# A target minimum optical phonon frequency among crystals of space group Pmn2_1

Among 11 crystals of space group Pmn2_1, which reaches a minimum optical phonon frequency of 28.4 cm⁻¹ to within 4.0 cm⁻¹? Calculations with SevenNet at the SevenNet-l3i5 level, one crystal at a time, decide it. Each candidate's bulk modulus, from earlier calculations:

| candidate | bulk modulus (GPa) |
|---|---|
| PbSO4 | 28.53 |
| NiPdSi2 | 157.73 |
| InNi2Bi | 98.32 |
| Cu2HgSiTe4 | 44.28 |
| Si2Ge3Sn | 65.74 |
| CoNiSiGe | 165.70 |
| MnCoB2 | 269.97 |
| TiCo2NiSi2 | 185.75 |
| Pd2SiGe | 136.56 |
| HfTiN | 186.93 |
| ZrTiSi2 | 143.00 |

The choice is guided by earlier results for crystals of space group Pmn2_1: where the bulk modulus is higher, the minimum optical phonon frequency is mostly higher.

1. First up is TiCo2NiSi2: 75.7 cm⁻¹.
2. Above the target, hence Pd2SiGe next, whose bulk modulus of 136.56 GPa is lower. Result: 62.1 cm⁻¹.
3. Since the value is too high, we pick InNi2Bi with its lower bulk modulus (98.32 GPa) and obtain 67.2 cm⁻¹.
4. With InNi2Bi, the value went the wrong way, which shows that the bulk modulus is not the only factor. We go on. Since the value is too high, we pick Cu2HgSiTe4 with its lower bulk modulus (44.28 GPa) and obtain 27.2 cm⁻¹.

The target, 28.4 cm⁻¹, is met within tolerance, so the search ends with this crystal after four runs.